Biaxial strain in the (001) plane as a means to set the volume per atom of Zn2TeSe (P-4m2)

This section finds the biaxial strain in the (001) plane at which Zn2TeSe (P-4m2) has a volume per atom of 25.82 Å³, within 0.05 Å³. The runs use PBE in GPAW. Values can be obtained at -3.6, -2.4, -1.2 and 0 %, but not in between.

Starting at 0 %, the value is 26.38 Å³. The next run uses -2.4 % and gives 25.79 Å³. This choice follows from the last result, which was too high, and from the fact that stretching a crystal usually gives it more volume. This meets the target of 25.82 Å³ within the tolerance. The search is complete. Between the runs, an interpolation gives -2.28 % as the setting for exactly 25.82 Å³.